The question taken up next concerns ScAgO2 (P6_3/mmc): which biaxial strain in the (0001) plane gives it an in-plane stress of −2.687 GPa, to within 0.200 GPa? It is settled by calculations with r2SCAN in VASP 6.6.1. Calculations are available at -1, -0.5, +0.5 and +1 % and at no other settings.

A first calculation is made at +1 % and returns 2.376 GPa.
It is known that more stretching needs more tensile stress. Given a value that is too high, the search turns to +0.5 %, where the result is 1.200 GPa.
A straight line through the last two runs reaches the target at about −1.15 %. The nearest available setting is −1 %, which gives −2.588 GPa.
That is close enough to the target of −2.687 GPa, so no further run is needed.

Gathered here, in the order of their execution, are all the runs described in this section.

```
strain (%),in-plane stress (GPa)
1,2.376
0.5,1.200
-1,-2.588
```